At which shear strain ε_xy does the band gap of BP (zinc blende) come to 1.22 eV, within 0.01 eV? Calculations with PBE in the unnamed code answer this. Runs are possible at 0, +0.29, +0.57, +0.86, +1.14, +1.43, +1.71 and +2 % only.

Starting at +0.86 %, the calculation gives 1.15 eV.

This is below the target. One run does not show which way to move, so a second run follows at +1.71 %. It gives 0.97 eV.

A linear estimate from the last two runs puts the target near +0.53 %. The run at +0.57 %, the closest setting available, gives 1.19 eV.

A straight line through the last two runs reaches the target at about +0.41 %. The nearest available setting is +0.29 %, and it gives 1.22 eV.

This result is close enough to 1.22 eV, and the search ends after four runs.